## Locating a prescribed density of states near the Fermi level within crystals of space group P-6m2 that contain ruthenium

Which of 15 crystals of space group P-6m2 that contain ruthenium has a density of states near the Fermi level of 0.967 states/eV per atom, within 0.020 states/eV per atom? The density of states near the Fermi level is calculated with PBEsol in the unnamed code, one candidate at a time. Known values of the mean nearest-neighbour distance, from previous calculations, for all candidates:

| candidate | mean nearest-neighbour distance (Å) |
|---|---|
| NbRuMoC | 2.2685 |
| VRuGe | 2.5198 |
| Pd2Ru2SiGe | 2.4985 |
| NbRuGe | 2.5854 |
| AlRu5 | 2.6139 |
| ZrNbRuC | 2.3457 |
| IrRu5 | 2.6269 |
| Ru9Mo | 2.6363 |
| RuMoGe | 2.5511 |
| TaRuGe | 2.5841 |
| Ru5Mo | 2.6441 |
| TiRuWC | 2.2423 |
| Ru6WMo | 2.6689 |
| NiRu5 | 2.5804 |
| NbVRuC | 2.2168 |

The choice of the next candidate follows a trend from earlier results for crystals of space group P-6m2 that contain ruthenium: where the mean nearest-neighbour distance is larger, the density of states near the Fermi level is mostly higher as well. The first candidate is NbRuMoC. Its density of states near the Fermi level comes out as 0.588 states/eV per atom. The value is too low. The candidate NbRuGe has a larger mean nearest-neighbour distance, 2.5854 Å, and its result is 0.497 states/eV per atom. The result for NbRuGe moved away from the target, against the rule of thumb. The mean nearest-neighbour distance alone does not decide the outcome. The search continues. Since the value is below the target, the search moves to a larger mean nearest-neighbour distance. Ru6WMo, at 2.6689 Å, yields 0.984 states/eV per atom. With this result inside the tolerance, the crystal is identified and the search is complete after three runs.